The aim is to find the pressure at which Be2PtRu (P4/mmm) has a density of 12.452 g/cm³ to within 0.020 g/cm³. Each run is a PBEsol calculation in VASP 6.6.1. Calculations are available only at 0, 2, 4, 6 and 8 GPa.

Starting from 2 GPa gives 12.176 g/cm³.

The value so far is too low. Since pressure raises the density, the next run uses 6 GPa, which gives 12.368 g/cm³.

A straight line through the last two results puts the target near 7.7 GPa. We run the nearest available setting, 8 GPa, and get 12.460 g/cm³.

This meets the target within the tolerance, which ends the search.

For reference, the full sequence of runs is tabulated below.

```
pressure (GPa)	density (g/cm³)
2	12.176
6	12.368
8	12.460
```